For 13 crystals that contain lanthanum, SevenNet-0 calculations in SevenNet determine the formation energy one crystal at a time until one matches −2.97 eV/atom within 0.10 eV/atom.

The following table lists the volume per atom for each candidate, taken from earlier calculations.

\begin{tabular}{lrr}
\hline
candidate & structure & volume per atom (Å³) \\
\hline
La2MgO4 & I4/mmm & 13.84 \\
LaCeCu2Sn2 & P-3m1 & 24.04 \\
LaSn2 & Cmmm & 29.37 \\
LaZnGa & P-6m2 & 23.46 \\
LaSc2AlO6 & P-3m1 & 13.34 \\
LaY2AlO6 & R3 & 13.91 \\
LaRu2P2 & I4/mmm & 17.88 \\
La2HfPbO6 & R-3 & 16.50 \\
LaNbSiGeO8 & I-4m2 & 12.59 \\
LaLuMgO4 & I4mm & 12.83 \\
Cs2LiLaI6 & Fm-3m & 46.37 \\
Sr3LaTa3O12 & R3m & 13.52 \\
LaYAl2O6 & Imm2 & 10.81 \\
\hline
\end{tabular}

In earlier results, crystals that contain lanthanum whose volume per atom is larger mostly show a formation energy that is higher. The choice of candidates relies on this. We start with LaSc2AlO6, whose formation energy comes out as −3.11 eV/atom. That is too low, so the next candidate has a larger volume per atom: LaY2AlO6, at 13.91 Å³. It gives −3.28 eV/atom. Contrary to the rule of thumb, LaY2AlO6 moves the result away from the target, so the volume per atom does not tell the whole story. Since the value is too low, we move to a larger volume per atom and calculate La2HfPbO6 (16.50 Å³), which yields −2.98 eV/atom. This crystal reaches the target of −2.97 eV/atom within the tolerance, and the search stops.